## Finding the share of Br replaced by Cl at which CsSnBr3 (Pnma) reaches the wanted refractive index

The task is to find the share of Br replaced by Cl at which CsSnBr3 (Pnma) has a refractive index of 1.850, within 0.004. I use r2SCAN+D3(BJ) calculations in the unnamed code for it. The geometries are those relaxed with r2SCAN, a separate step with another method. Keep in mind that the setup allows 0, 16.7, 58.3, 91.7 and 100 % and nothing else.

The first run, at 16.7 %, gives 1.929.
The value lies above the target. To find the direction, I add a run at 0 %, which gives 1.952.
Going by a straight line through the last two points, the target lies at about 74.1 %. So I take 58.3 %, the nearest setting, which gives 1.886.
A straight line through the last two runs reaches the target at about 90.1 %. The nearest setting available is 91.7 %, and it gives 1.853.
This lies within the tolerance, so I stop the search.